Sought among 9 films that contain hafnium: an ionisation energy of 4.24 eV, within 0.20 eV. Candidates are calculated one at a time with HSE06@PBE in GPAW 26.7.0. Crystal structures relaxed with LDA before these calculations. Earlier calculations give the band gap of each candidate:

| candidate | crystal structure | film | band gap (eV) |
|---|---|---|---|
| Li2HfO3(100) | C2/m | 9.3 Å | 6.13 |
| HfSiO4(010) | Cmmm | 9.7 Å | 3.07 |
| SrHfN2(11-20) | R-3m | 6.6 Å | 1.90 |
| CaHfO2F2(11-20) | R3m | 5.5 Å | 6.13 |
| HfSnO4(100) | Cmmm | 13.4 Å | 3.25 |
| HfO2(001) | rutile | 6.4 Å | 5.86 |
| HfSnS3(010) | Pnma | 5.5 Å | 2.46 |
| ZrHfO4(001) | P2_1/c | 8.0 Å | 5.17 |
| HfSiC2(11-20) | P3m1 | 10.0 Å | 2.07 |

Earlier results for films that contain hafnium show that a larger band gap mostly goes with a higher ionisation energy. This guides the choice of candidates.

Starting with ZrHfO4(001): ionisation energy 7.53 eV. Above the target, so a smaller band gap is tried next. HfSiC2(11-20), at 2.07 eV, gives 4.12 eV. Close enough to 4.24 eV, so this is the crystal sought.